Selecting from crystals with the rock-salt structure for a required density

We look for a crystal with a density of 5.828 g/cm³, give or take 0.200 g/cm³, among 8 crystals with the rock-salt structure. Each candidate is calculated in turn with PBE+D3 in CP2K 2026.2. We start from the known mean atomic mass of each candidate, listed here.

```
candidate  mean atomic mass (u)
LuSe                        127
LaN                          76
KBr                          60
AgF                          63
KCl                          37
BaO                          77
BP                           21
CsF                          76
```

For crystals with the rock-salt structure, earlier calculations show that the density is mostly higher where the mean atomic mass is higher. We made use of this trend when choosing candidates.

The search begins with KCl. Its density is 1.901 g/cm³. The last result falls short, so we go to BaO, where the mean atomic mass is higher (77 u). The calculation gives 5.911 g/cm³. This crystal therefore meets the requirement, which completes the search after two runs.